One candidate at a time, MACE-MPA-0+D3(BJ) calculations in MACE 0.3.16 give the substitution energy of 12 oxygen-doped crystals that contain nitrogen until one reaches -3.08 eV, within 0.06 eV. Earlier calculations give the distance to the site's neighbours of each candidate:

| candidate | crystal structure | defect | mean distance to neighbours (Å) |
|---|---|---|---|
| ZrCdN2 | R-3m | O-doped, cell of 28 atoms | 2.4172 |
| Y2ScInN4 | I-4m2 | O-doped, cell of 32 atoms | 2.4106 |
| TiSi5N8 | Pm | O-doped, cell of 28 atoms | 1.8211 |
| AlGaIn4N6 | P3m1 | O-doped, cell of 36 atoms | 2.1550 |
| YSc2N3 | P2/m | O-doped, cell of 24 atoms | 2.3453 |
| AlGa5As2N4 | P3m1 | O-doped, cell of 36 atoms | 2.1148 |
| GaAlN2 | Cm | O-doped, cell of 36 atoms | 2.0157 |
| Sr2BrN | R-3m | O-doped, cell of 28 atoms | 2.6276 |
| Si2SnN4 | Cc | O-doped, cell of 28 atoms | 1.8007 |
| ScAlInN3 | P-3m1 | O-doped, cell of 48 atoms | 2.3307 |
| Al3B5N8 | Cm | O-doped, cell of 32 atoms | 1.6265 |
| ScInN2 | R-3m | O-doped, +1.2% biaxial strain in the (0001) plane, cell of 28 atoms | 2.3532 |

For oxygen-doped crystals that contain nitrogen, a larger distance to the site's neighbours has mostly come with a lower substitution energy in earlier results, and the choice uses this. Starting with O-doped AlGaIn4N6 gives -2.73 eV. The last result is above the target, so the search moves to a larger distance to the site's neighbours. O-doped YSc2N3, with 2.3453 Å, gives -3.37 eV. The last two points suggest, on a straight line, a distance to the site's neighbours of about 2.2591 Å. With 2.3307 Å, O-doped ScAlInN3 is the closest remaining choice, giving -3.06 eV. Done in three runs: this crystal is the one that was looked for.